To find the biaxial strain in its plane that brings the mean nearest-neighbour distance of W2Se3S (single layer) to 2.4676 Å (tolerance 0.0020 Å), we ran a series of PET-OMAD-S calculations in UPET. Only the settings 0, +1.2, +2.4 and +4.8 % are accessible in the present set of runs.

At 0 %, the initial calculation yields 2.4600 Å.

At this stage the result was too low. It is known that stretching a crystal usually moves its atoms apart, so +1.2 % was chosen next, giving 2.4682 Å.

No further settings were tried, as this value falls within the tolerance. The search thus required two runs.